To find the biaxial strain in the (001) plane that gives Sr2HfTiO6 (P4/m) a volume per atom of 13.395 Å³ (within 0.030 Å³), I ran VASP 6.6.1 with PBE at several settings. We can only run it at -1.5, -0.75, 0, +0.75 and +1.5 %.

The starting point was -0.75 %, which gave 12.987 Å³. The value is too low. From physics, stretching a crystal usually gives it more volume. So the next run uses 0 %. The result is 13.121 Å³.

From the last two runs, a linear estimate gives roughly +1.53 %. So I ran +1.5 %, the nearest setting. That gave 13.400 Å³. This lies within the tolerance of the target. The search took three runs.